We screen 12 crystals that contain selenium for a maximum zone-centre phonon frequency without LO shift of 122 cm⁻¹, with a tolerance of 10 cm⁻¹. Each calculation uses AM05 in VASP and treats a single candidate. Previous calculations provide the mean nearest-neighbour distance for all candidates. The table below collects them.

<table>
<tr><th>candidate</th><th>structure</th><th>mean nearest-neighbour distance (Å)</th></tr>
<tr><td>SnSe</td><td>rock salt</td><td>2.98</td></tr>
<tr><td>GaTlSeS</td><td>R3m</td><td>2.69</td></tr>
<tr><td>InTlSeS</td><td>R3m</td><td>2.82</td></tr>
<tr><td>Bi2SeO2</td><td>I4/mmm</td><td>2.51</td></tr>
<tr><td>BaSe</td><td>rock salt</td><td>3.29</td></tr>
<tr><td>CdPbTeSe</td><td>R3m</td><td>2.96</td></tr>
<tr><td>Cd2PbSe2S</td><td>P-3m1</td><td>2.82</td></tr>
<tr><td>SnSe2</td><td>I-42d</td><td>2.55</td></tr>
<tr><td>Mg2AlCuSe4</td><td>I-42m</td><td>2.45</td></tr>
<tr><td>Be4Se3O</td><td>P-43m</td><td>1.94</td></tr>
<tr><td>Ge2TeSe</td><td>P4/mmm</td><td>2.88</td></tr>
<tr><td>GeSe</td><td>R3m</td><td>2.65</td></tr>
</table>

Among crystals that contain selenium, those with a larger mean nearest-neighbour distance mostly have a lower maximum zone-centre phonon frequency without LO shift, according to earlier results. The search uses this trend.

We compute GeSe first and obtain 135 cm⁻¹. The result is too high. We therefore pick a crystal with a larger mean nearest-neighbour distance: GaTlSeS, at 2.69 Å. It gives 247 cm⁻¹. The result for GaTlSeS moved away from the target, against the rule of thumb. The mean nearest-neighbour distance is therefore not the only factor. The search continues. Since the value is above the target, we try CdPbTeSe, with a larger mean nearest-neighbour distance of 2.96 Å. This gives 128 cm⁻¹. This lies within the tolerance, so this crystal is the one looked for.